## Band gap across crystals that contain indium

This page tracks a search among 13 crystals that contain indium. The goal is a band gap of 1.8 eV, give or take 0.1 eV. Candidates are calculated one by one with LAK in VASP 6.6.1. Before these calculations, all structures had been relaxed with PBE.

Known values of mean atomic mass for the candidates:

| candidate | mean atomic mass (u) |
|---|---|
| AlGa2In3N6 (P1) | 49.6 |
| InAg2 (P6_3/mmc) | 110.2 |
| In2Te3 (Imm2) | 122.5 |
| KInBP2HO9 (P-1) | 24.8 |
| CaIn2AsP (P6_3mc) | 75.1 |
| Al3In3Co2Au2 (Pm) | 93.7 |
| GaInAs2 (P1) | 83.6 |
| GaIn3As2P2 (P-4m2) | 78.2 |
| Y2GaIn2As (Amm2) | 92.0 |
| Ga2In3As5 (I-4m2) | 85.9 |
| AlGaIn3As5 (Cm) | 81.6 |
| YScInN3 (P3m1) | 48.5 |
| Sc4AlInOs2 (Pmmm) | 87.8 |

For crystals that contain indium, earlier results link mean atomic mass and band gap. As the mean atomic mass rises, the band gap usually falls. The choice follows that link.

The search begins with GaInAs2, which gives 0.5 eV. The value falls short. AlGa2In3N6 has a lower mean atomic mass, namely 49.6 u. We calculate it and get 1.5 eV. From a linear estimate, the target sits at a mean atomic mass of about 39.4 u. YScInN3 (48.5 u) is the closest candidate left. We get 1.8 eV. The result is close enough to the target. So this crystal is the one we wanted.